The search concerns 14 crystals that contain strontium, and the goal is a bulk modulus of 27 GPa, within 5 GPa. With SevenNet-l3i5 in SevenNet, the candidates are calculated one at a time.

Each candidate has a formation energy known from earlier calculations. These values appear in the following table.

| candidate | structure | formation energy (eV/atom) |
|---|---|---|
| Ba2SrO3 | P-3m1 | −2.5599 |
| BaSrZrTiO6 | F-43m | −3.1602 |
| SrZrAg2Te4 | Cmm2 | −0.7345 |
| SrZrSnPbO6 | Pm | −2.3002 |
| Sr2ZrTiO6 | Amm2 | −3.1590 |
| Sr2Cu2SeSF2 | P4mm | −2.0711 |
| Sr2Li2AlSn | P6_3mc | −0.3053 |
| Sr3Cu2PbO6 | P-1 | −1.7823 |
| BaSrHf2O6 | P4/mmm | −3.3753 |
| Sr3Si2Sb4 | C2/c | −0.5907 |
| Sr2CuAuO4 | C2/m | −1.5775 |
| SrLi2TaNbO7 | P4/mmm | −2.7065 |
| Sr3CaAl6O13 | R3m | −3.0302 |
| Sr2ScTaO6 | Amm2 | −3.1396 |

Within crystals that contain strontium, earlier results show the bulk modulus mostly falling as the formation energy rises, so that a higher formation energy points to a lower bulk modulus. This guides the selection.

Calculated first, Ba2SrO3 has a bulk modulus of 73 GPa. With the last value too high, Sr2CuAuO4 is taken next, as its formation energy (−1.5775 eV/atom) is higher. The calculation yields 79 GPa. With Sr2CuAuO4, the result departs from the target rather than approaching it. This shows that the formation energy is not all that matters, and the search continues. With the last value too high, Sr2Li2AlSn is taken next, as its formation energy (−0.3053 eV/atom) is higher. The calculation yields 25 GPa. This crystal is the one sought, and the search ends after three runs.